We look for a crystal among 11 crystals that contain aluminium whose formation energy is −0.1671 eV/atom, to within 0.0300 eV/atom. Each candidate is calculated separately with PET-OMAD-S, using UPET. Earlier calculations already give the mean nearest-neighbour distance for every candidate. These values are collected in the following table.

| candidate | mean nearest-neighbour distance (Å) |
|---|---|
| InAlN2 (R3m) | 1.95 |
| AlInBi2 (R-3m) | 2.98 |
| InAlSb2 (P3m1) | 2.71 |
| BaAl2 (P4/nmm) | 2.97 |
| AlIn3Sb2As2 (Pm) | 2.60 |
| Ti2NbAl10W3 (P4mm) | 2.71 |
| Al2GaBiAs2 (P3m1) | 2.50 |
| Ti4AlC3 (P6_3/mmc) | 2.19 |
| Sc2AlGa2N5 (I-4m2) | 1.98 |
| Al2InN3 (Immm) | 2.04 |
| Zr3Hf3Al6C10 (P3m1) | 2.13 |

The choice is guided by earlier results for crystals that contain aluminium. In those, crystals with a larger mean nearest-neighbour distance mostly show a higher formation energy.

1. Run 1: AlInBi2, which gives 0.1093 eV/atom.
2. The value exceeds the target. A candidate with a smaller mean nearest-neighbour distance is InAlSb2 (2.71 Å), and its result is −0.0795 eV/atom.
3. Linear estimate from the last two points: a mean nearest-neighbour distance of about 2.58 Å. The closest remaining candidate is AlIn3Sb2As2, at 2.60 Å, and it yields −0.1514 eV/atom.

The search is complete: this is the crystal we were after, found after three runs.